For La2AlFeO6 (P4/mmm), which pressure gives a mean nearest-neighbour distance of 2.00 Å, within 0.01 Å? I find out by running PBE calculations in VASP. You can choose among 0, 5, 10 and 20 GPa, since these are the settings at which runs can be done.

Starting at 5 GPa, I obtain 2.05 Å. The current result is too high. I use the fact that pressure usually brings the atoms closer together to choose the side, and run 10 GPa. The result is 2.03 Å. A straight line through the last two runs reaches the target at about 17.5 GPa. The nearest setting available is 20 GPa, and it gives 2.00 Å. Close enough: the search finishes here, after three runs in total.